We look for the biaxial strain in the (001) plane at which the strain normal to the plane of Si7Sn (Amm2) reaches 0.654 %, within 0.200 %, using r2SCAN in VASP 6.6.1. Only the settings -2, -1, +1 and +2 % are available for runs.

The first run, at +2 %, gives −1.526 %. Next comes +1 %, chosen because a crystal that is stretched in a plane usually gets thinner across it and the value so far is too low. This run gives −0.761 %.

Linearly, the last two runs point to about −0.8 %. Running at −1 %, the nearest available, yields 0.748 %. Since this falls within the tolerance, no further run is needed.